### Volume per atom of PbF2 (fluorite) as a function of biaxial strain in the (111) plane

The aim is to find the biaxial strain in the (111) plane at which PbF2 (fluorite) has a volume per atom of 17.50 Å³ to within 0.05 Å³. Each run is an LAK calculation in VASP. The accessible settings are limited to -3, -1.5, 0, +1.5 and +3 %.

We start at 0 % and obtain 17.76 Å³.

The value so far is too high. Since stretching a crystal usually gives it more volume, the next run uses -1.5 %, which gives 17.53 Å³.

With the result this close to 17.50 Å³, within the tolerance, no further runs are needed. The search took two runs.